Finding the biaxial strain in the (0001) plane that gives GaN (wurtzite) a chosen minimum direct gap

The question here is at which biaxial strain in the (0001) plane the minimum direct gap of GaN (wurtzite) reaches 1.66 eV, to within 0.02 eV. We answer it with PBEsol calculations in Quantum ESPRESSO. Only the settings 0, +1, +2 and +3 % are available for runs.

At 0 %, the first value obtained is 1.91 eV.

With the first run at the end of the available range and its result too high, the search can only move one way. Next is +2 %, which gives 1.67 eV. This meets the target of 1.66 eV within the tolerance, so no further runs are needed.